One at a time, 11 crystals of space group Immm are calculated with SevenNet-l3i5 in SevenNet until one reaches a volume per atom of 13.101 Å³, within 0.600 Å³.

Each candidate's mean atomic mass is known in advance and listed below.

| candidate | mean atomic mass (u) |
|---|---|
| SiGe3O8 | 31 |
| Sn2SN2 | 59 |
| Hf3WO8 | 71 |
| ScSbTe3 | 110 |
| Cd5Se4S | 91 |
| CoMo3 | 87 |
| Cs2CdClF3 | 67 |
| Sc3Hf2N3O4 | 50 |
| TiSiSn2O8 | 37 |
| Ti3WO8 | 38 |
| YAl2N3 | 31 |

Within crystals of space group Immm, earlier results indicate that the volume per atom is mostly larger where the mean atomic mass is higher. This guides which candidate comes next.

The first candidate is SiGe3O8, with a volume per atom of 9.254 Å³. Too low, so the search moves to a higher mean atomic mass and takes Sc3Hf2N3O4 (50 u), which yields 13.168 Å³. This crystal fits the target, and no further candidates are needed.